Search over biaxial strain in its plane for a target minimum direct gap in HgSbSeS2 (single layer)

At which biaxial strain in its plane does the minimum direct gap of HgSbSeS2 (single layer) come to 2.204 eV, within 0.020 eV? Calculations with GLLB-SC in GPAW give the answer. All crystal structures were first relaxed with PBEsol, and the calculations were then done on those structures. Results can be looked up for the settings 0, +0.8, +1.6 and +3.2 %, but not for any intermediate setting.

The first run, at +1.6 %, gives 2.273 eV. Too high. Since one point says nothing about the direction, we make a second run at +0.8 %, which gives 2.198 eV.

This is within the tolerance, so the search stops here. Between the runs, the value should pass exactly 2.204 eV at about +0.864 %, judging by interpolation.